Search among 9 films with (11-20) faces for an ionisation energy of 5.478 eV within 0.080 eV, calculating one candidate at a time with PBEsol in CP2K. Relaxation of the structures was done earlier, with LDA.

The band gap of each candidate is known from earlier calculations.

```
candidate          crystal structure   film  band gap (eV)
InBP2(11-20)                     R3m  7.2 Å           0.54
YScAlN3(11-20)                  P3m1  9.5 Å           0.85
InGaZnO4(11-20)                  R3m  4.9 Å           1.12
AlGa4P5(11-20)                   R3m  7.6 Å           1.11
Al2Ga2As3P(11-20)                R3m  9.8 Å           0.67
Pb3TeSeS(11-20)                 P3m1  4.3 Å           1.46
LiNbO3(11-20)                    R3c  7.6 Å           2.68
Sr2CaF6(11-20)                 P-3m1  7.9 Å           5.91
Al3GaAsP3(11-20)                 R3m  5.8 Å           0.27
```

Earlier results for films with (11-20) faces show that those with a larger band gap mostly have a higher ionisation energy. This guides the choice. First candidate: YScAlN3(11-20), ionisation energy 3.158 eV. The value lies below the target, and a candidate with a larger band gap is taken: Sr2CaF6(11-20) (5.91 eV), which gives 6.571 eV. This is too high, so a crystal with a smaller band gap is taken next: LiNbO3(11-20), whose band gap is 2.68 eV. It gives 7.304 eV. Contrary to the guide, LiNbO3(11-20) is further off. Band gap alone does not set the result. Continuing. To bring the result down, AlGa4P5(11-20) was tried, having a smaller band gap of 1.11 eV. It gives 5.494 eV. This crystal lies within tolerance of the target, and the search is complete.